Tuning the lattice parameter b of H10C14SNO (P2_1/c) through the pressure

The target for H10C14SNO (P2_1/c) is a lattice parameter b of 11.01 Å, within 0.02 Å. The setting to find is the pressure, and r2SCAN+D3(BJ) calculations in the unnamed code are used for it. The available settings are 0, 1, 1.5 and 2 GPa, and no others.

Run one is at 0 GPa and yields 11.33 Å. We are too high at the moment. Since pressure usually shortens the lattice parameters, 1 GPa is the sensible next step. It comes out at 11.14 Å. The last two runs, joined by a straight line, point to about 1.68 GPa. So the next run is at 1.5 GPa, the nearest setting available, and it gives 11.08 Å. A linear estimate from the last two points puts the target near 2.08 GPa. We run the closest available setting, 2 GPa, and get 11.02 Å. This meets the target, and we stop.